# Target density of Al7CoCu4 (Cmm2) and the corresponding pressure

The aim is to establish, by MACE-MPA-0 calculations in MACE 0.3.16, the pressure at which the density of Al7CoCu4 (Cmm2) equals 4.954 g/cm³ to within 0.030 g/cm³. For this study, calculations are possible at 0, 4, 8 and 16 GPa and at no other setting.

Starting at 8 GPa, the value obtained is 5.219 g/cm³. It is known that pressure raises the density. As the present value is too high, the next run uses 4 GPa, which returns 5.065 g/cm³. A straight line through the last two runs reaches the target at about 1.1 GPa. The nearest available setting is 0 GPa, which gives 4.892 g/cm³. The bracketing settings 0 GPa and 4 GPa are neighbours, and neither brings the result within tolerance of the target, which is 4.954 g/cm³. Of the two, 0 GPa is closer, at 4.892 g/cm³. A linear fit between them meets the target at approximately 1.4 GPa.